### Crystals that contain barium and the search for a wanted Debye temperature

We look among 14 crystals that contain barium for one whose Debye temperature equals 432 K to within 10 K. Each candidate in turn receives a PBEsol calculation in VASP. The table below lists the mean nearest-neighbour distance for every candidate, taken from earlier calculations.

```
candidate,mean nearest-neighbour distance (Å)
Ba3SrO4 (Pm-3m),2.71
BaFeO3 (cubic perovskite),2.11
BaHgO2 (R-3m),2.15
BaCa2Sb2 (P-3m1),3.21
BaTiS3 (P4mm),2.53
BaCaLi2As2 (P-3m1),2.81
Ba2TiNbO6 (Fm-3m),2.18
BaCaHf2O6 (Fm-3m),2.23
Ba2ZrHfO6 (Fm-3m),2.25
BaAg2Se2 (I4/mmm),2.86
BaLaAlO4 (I4mm),2.12
Ba2MgS3 (P-3m1),2.93
BaMg2Si2 (I4/mmm),2.77
Ba4S3O (Pm-3m),3.09
```

The choice of the next candidate follows a trend seen in earlier results for crystals that contain barium: a larger mean nearest-neighbour distance mostly comes with a lower Debye temperature.

1. We take Ba3SrO4 first and obtain a Debye temperature of 324 K.
2. Since the result falls short of the target, the next candidate has a smaller mean nearest-neighbour distance. We take BaTiS3 (2.53 Å) and find 348 K.
3. We are below the target and move to Ba2ZrHfO6, whose mean nearest-neighbour distance of 2.25 Å is smaller. This gives 510 K.

This search does not reach its target of 432 K. After three runs, the results and the guiding rule confine the mean nearest-neighbour distance of the wanted crystal to values between 2.25 Å and 2.53 Å, a range that no untried candidate occupies. The value nearest to it is 510 K, obtained for Ba2ZrHfO6.